Finding the right biaxial strain in the (001) plane for a target density of Si5GeN8 (Cc)

Using CHGNet 0.3.0 in the chgnet package, we search for the biaxial strain in the (001) plane that gives Si5GeN8 (Cc) a density of 3.57 g/cm³, within a tolerance of 0.01 g/cm³. Only the settings -1, 0, +1 and +2 % can actually be computed here.

The first run, at 0 %, gives 3.52 g/cm³. The current value is too low. From physics, stretching a crystal usually lowers its density, so the search moves on to -1 %. The result is 3.56 g/cm³. This is within the tolerance, and no further runs are needed.